Searching crystals that contain cobalt for a target density of states near the Fermi level

The goal is a density of states near the Fermi level of 0.52 states/eV per atom, within 0.02 states/eV per atom, among 11 crystals that contain cobalt. Each candidate is calculated in turn, using PBEsol in GPAW.

From earlier calculations, the mean nearest-neighbour distance of every candidate is already known:

```
candidate,structure,mean nearest-neighbour distance (Å)
Fe2Co3Ni3,P-4m2,2.456
TiAlCoCu,P4mm,2.498
ZrCo2Si2,I4/mmm,2.355
Al2Co,CdI2 type,2.436
TiCoNiSi6,P3m1,2.321
BaSrCo2O6,P-6m2,2.046
CoPdSiGe,Pm,2.336
Al2CoPt,P4/mmm,2.526
Co2RhMo,P3m1,2.510
Hf2CoRu3Si4,C222,2.430
CoNiCu2,P4mm,2.446
```

Guiding the search is a trend seen earlier in crystals that contain cobalt, whose members with a larger mean nearest-neighbour distance mostly show a higher density of states near the Fermi level.

We start with BaSrCo2O6, which gives 0.47 states/eV per atom. Too low. Moving to a larger mean nearest-neighbour distance, we try TiCoNiSi6 (2.321 Å) and get 0.25 states/eV per atom. This run on TiCoNiSi6 went the wrong way, showing that mean nearest-neighbour distance is not the only factor. We continue the search. With the result too low, we turn to Fe2Co3Ni3, which has a larger mean nearest-neighbour distance (2.456 Å). Result: 0.76 states/eV per atom. The linear estimate from the last two results is a mean nearest-neighbour distance of about 2.392 Å. ZrCo2Si2, with 2.355 Å, is nearest among those left and gives 0.51 states/eV per atom. That matches the target of 0.52 states/eV per atom, and the search among crystals stops here.